For BaTiO3 (R3m), the goal is a mean nearest-neighbour distance of 2.0587 Å within 0.0005 Å, and PBEsol calculations in VASP 6.6.1 are used to find the strain along [0001] under uniaxial stress that achieves it. Only the settings -1.6, -0.8, 0, +0.8 and +1.6 % were available for the calculations, and any answer must be drawn from them.

The first run, at 0 %, gives 2.0611 Å.

The value is too high. Because one run cannot indicate the direction, a second one at +0.8 % is needed, and it gives 2.0587 Å. The value is therefore acceptable, and the search concludes after two runs in total.